## Choice of strain along [010] under uniaxial stress for a target volume per atom of Al5NiCu2Rh2 (C2/m)

The aim is to find the strain along [010] under uniaxial stress at which the volume per atom of Al5NiCu2Rh2 (C2/m) reaches 13.774 Å³, within 0.010 Å³. Calculations with PBEsol in VASP are used. Results can be obtained for -1.6, -0.8, 0, +0.8 and +1.6 %, but not for intermediate or other settings.

Starting at +1.6 %, the result is 13.826 Å³. As the value is too high and stretching a crystal usually gives it more volume, the next run uses 0 %. The result is 13.715 Å³. Fitting a straight line to the last two runs puts the target near +0.85 %. At +0.8 %, the nearest available setting, the result is 13.770 Å³. This is within tolerance of the target, 13.774 Å³, and the search ends after three runs.